## Choosing a crystal with a set effective electron mass from a group of crystals of three elements

I wanted to find out which of 11 crystals of three elements had an effective electron mass of 0.441 mₑ, within 0.100 mₑ. The candidates were calculated one at a time with AM05 in VASP. All crystals had first been relaxed with r2SCAN, and these structures were then used for the calculations. Earlier calculations had given the band gap for each candidate, as shown in the following table.

| candidate | band gap (eV) |
|---|---|
| PaYO4 (I4_1/amd) | 2.9 |
| CaSeO4 (I4_1/a) | 3.6 |
| ZnMoO4 (I4_1/a) | 1.7 |
| B6AsN5 (Cm) | 0.4 |
| AlIn5P6 (Cm) | 0.9 |
| Ag2SiTe3 (Cmc2_1) | 0.4 |
| ScTaO4 (P2_1/c) | 2.6 |
| CaMg3C8 (Immm) | 1.9 |
| CaWO4 (I4_1/a) | 4.0 |
| ScAlO3 (R3c) | 4.7 |
| Zr3Ge3N8 (C2) | 1.6 |

Among crystals of three elements, a larger band gap had mostly come with a larger effective electron mass in earlier results, so this trend was followed when picking candidates. First, CaWO4 was calculated, giving an effective electron mass of 3.206 mₑ. The value was too high. The next candidate therefore had a smaller band gap: B6AsN5, with 0.4 eV, which gave 0.441 mₑ. The result was within the tolerance, so this crystal was the one looked for.